## Matching a desired minimum direct gap across crystals that contain copper

To find which of 12 crystals that contain copper reaches a minimum direct gap of 0.9 eV within 0.1 eV, the candidates are calculated one after another with VASP at the HSE06 level. Structural relaxation preceded the calculations and was performed with r2SCAN.

The following table records the mean atomic mass, already known for every candidate.

| candidate | structure | mean atomic mass (u) |
|---|---|---|
| Ga2CuSbS2 | I-4m2 | 64.8 |
| MgCu2SnS4 | I-42m | 49.8 |
| CdCu2GeSe4 | I-42m | 78.5 |
| SrCu2O2 | I4_1/amd | 49.3 |
| TaCu3Se4 | I-42m | 85.9 |
| Na2CuPS4 | I-4 | 33.6 |
| TiZnCu2Se4 | I-42m | 69.5 |
| CuSbSe2 | Pnma | 85.8 |
| Cu4SiGeS6 | P1 | 45.6 |
| GaCuSeS | P-4 | 61.1 |
| CuAuRe2O8 | I-4 | 63.4 |
| Rb2InCuF6 | Fm-3m | 46.3 |

Among crystals that contain copper, earlier results indicate that a higher mean atomic mass mostly goes together with a smaller minimum direct gap, which served as a guide in selecting the next candidate.

The search starts with Cu4SiGeS6, for which the calculation gives 1.6 eV. Because the last value is too high, GaCuSeS is chosen next for its higher mean atomic mass of 61.1 u, yielding 1.8 eV. The result for GaCuSeS has moved away from the target, contrary to the rule of thumb, so the mean atomic mass is evidently not all that matters. As the result exceeds the target, the search turns to a crystal with a higher mean atomic mass, namely CdCu2GeSe4 (78.5 u), and obtains 0.9 eV. As this result meets the target within the tolerance, this crystal is the one being looked for, and the search was complete after three runs.